For Cd4TeSe2S (P3m1), the aim is an in-plane stress of −1.0 GPa within 0.2 GPa, reached by varying the biaxial strain in the (0001) plane. The runs use Stillinger-Weber in LAMMPS 22 Jul 2025. Runs can be carried out at -2, -1, +1 and +2 %, and at no other setting.

Starting at −2 %, the calculation returns −2.2 GPa. Physical reasoning fixes the next step. The present value is too low, and more stretching needs more tensile stress, so the search continues with +1 %, giving 1.0 GPa. The last two runs, joined by a straight line, point to roughly −0.9 %. At −1 %, the closest setting that can be used, the result is −1.0 GPa. This satisfies the tolerance, which concludes the search.

The table below collects the runs described above in chronological order.

```
strain (%)  in-plane stress (GPa)
−2                           −2.2
1                             1.0
−1                           −1.0
```